Determination of the biaxial strain in the (0001) plane at which Fe2Co2Ni (R3m) attains a prescribed mean nearest-neighbour distance

For Fe2Co2Ni (R3m), the biaxial strain in the (0001) plane is sought at which the mean nearest-neighbour distance equals 2.4025 Å within a tolerance of 0.0050 Å. The calculations are done with MEAM in LAMMPS. A run may be performed at each of the settings -4.5, -3, -1.5 and 0 %, but at no other setting.

The initial calculation at −1.5 % yields 2.4793 Å. With the value too high, the choice of the next setting follows from physics: stretching a crystal usually moves its atoms apart. The run at −4.5 % gives 2.4038 Å. This lies within the tolerance of the target value, and no further runs are needed.